Among 12 crystals of 5 elements, find one with a shear modulus of 18.3 GPa to within 3.0 GPa. Each candidate needs its own MACE-MPA-0+D3(BJ) calculation in MACE. Below is the volume per atom for each candidate. These values come from earlier calculations.

```
candidate,structure,volume per atom (Å³)
Mg2Zn2SiSnO8,Imm2,10.76
BaZrHfSnO6,Fmm2,14.84
LaTaSiGeO8,I-4m2,12.33
Cd4Hg4Te6SeS,Pmm2,33.11
Bi2Sb2TeSe2S3,Pm,26.98
BaSrZrTiO6,I-4,13.54
Bi4Sb4Te5SeS6,Pm,28.23
AlIn2Si3C3N3,P31m,11.72
CsRbMnHgF6,P4_2/mmc,17.83
AlGa3In2Sb3As3,Cm,27.44
Al4Ga2SbAs3P2,P1,22.65
ZrHf2TiBr4N4,Fmm2,20.23
```

Earlier results for crystals of 5 elements show a pattern. Those with a larger volume per atom mostly have a lower shear modulus. This guides our choice.

1. Start with Al4Ga2SbAs3P2. The calculated shear modulus is 36.5 GPa.
2. The result is above the target. We move to AlGa3In2Sb3As3, with a larger volume per atom of 27.44 Å³. Its result is 25.3 GPa.
3. A straight line through the last two results puts the target at a volume per atom of about 30.43 Å³. Of the candidates left, Bi4Sb4Te5SeS6 comes nearest, at 28.23 Å³, and it gave 17.1 GPa.

That matches 18.3 GPa. The search ends after three runs.